Pressure and the mean nearest-neighbour distance of YCu (CsCl type)

At which pressure does the mean nearest-neighbour distance of YCu (CsCl type) reach 2.931 Å, within 0.002 Å? Calculations with PBEsol in VASP 6.6.1 answer this. The available settings are 0, 1, 2, 3 and 4 GPa. No others can be used.

We start at 0 GPa. The result is 2.965 Å. A value that is too high calls for a change of setting. Since pressure usually brings the atoms closer together, the change went toward 1 GPa. This gave 2.953 Å. By a linear estimate from the last two runs, the target lies near 2.8 GPa. The closest setting is 3 GPa. Its result is 2.930 Å. The value falls within the tolerance. The search took three runs in all.